At which biaxial strain in the (0001) plane does the band gap of Sn2S3O12 (R-3) come to 4.270 eV, give or take 0.020 eV? We answer this with HSE06@PBE runs in GPAW. The crystal structures were relaxed beforehand with rev-vdW-DF2. The available settings are limited to -3, -2, -1 and 0 %, and the answer must be sought among these.

At 0 % the first run comes out at 4.186 eV. First run was at the edge of the available settings, and the value fell short. That leaves only settings on one side to try. Running -1 % next: 4.228 eV. From a straight line through the two latest results, the target should be near -2.0 %. At -2 %, the closest option, the result is 4.321 eV. No setting hits the target. -2 % and -1 % are neighbours and their results bracket 4.270 eV, yet both miss the tolerance. Best of the two is -1 % with 4.228 eV. Interpolating linearly, the target would be reached at about -1.5 %.